Goal: the pressure at which the volume per atom of NbC (rock salt) reaches 10.7 Å³, within 0.1 Å³. Calculations use r2SCAN in the unnamed code. The available settings are -1, 0, 4.2, 18, 30 and 60 GPa. No others can be run.

First setting 4.2 GPa. The value comes out as 11.1 Å³.

The result is too high. From physics, pressure lowers the volume per atom. That points to 60 GPa as the next setting. 60 GPa gives 9.8 Å³.

Drawing a straight line through the two latest runs points to about 21.4 GPa. So the next run is at 18 GPa, which gives 10.7 Å³.

This is close enough. The search is complete after three runs.

All runs are listed below in the order they were made.

| pressure (GPa) | volume per atom (Å³) |
|---|---|
| 4.2 | 11.1 |
| 60 | 9.8 |
| 18 | 10.7 |